Controlling the lattice parameter c of Mn2NiAuSb2 (R3m) with the pressure: a worked exercise

Problem: at which pressure does the lattice parameter c of Mn2NiAuSb2 (R3m) reach 21.2340 Å, within 0.0200 Å? We answer this with calculations using PET-OMat-S in UPET. The calculations are limited to the settings 0, 2, 4, 6 and 8 GPa.

We begin at 0 GPa. The result is 21.7199 Å.

The value so far is too high. We know that pressure usually shortens the lattice parameters. This tells us which side to search. The next setting is 4 GPa, and it gives 21.4794 Å.

We draw a straight line through the last two results. It meets the target near 8.1 GPa. We run at 8 GPa, the closest setting, and get 21.2370 Å.

This lies within the tolerance, so we are done.